At which share of Mo replaced by Pb does the lattice parameter a of WMo2 (C2/m) come to 9.5420 Å, within 0.0080 Å? The question was answered with PET-MAD-S 1.6 calculations carried out in UPET. Runs are available at 0, 4.17, 6.25 and 25 % and at no other settings, which means the setting in question can only be one of these.

The initial run is made at 4.17 % and gives 9.5271 Å.

The result falls short of the target, and a second point is needed to tell which way to move. At 6.25 %, the value is 9.5463 Å.

This satisfies the tolerance, and the search is complete.

By interpolation between the runs, exactly 9.5420 Å would fall at about 5.78 %.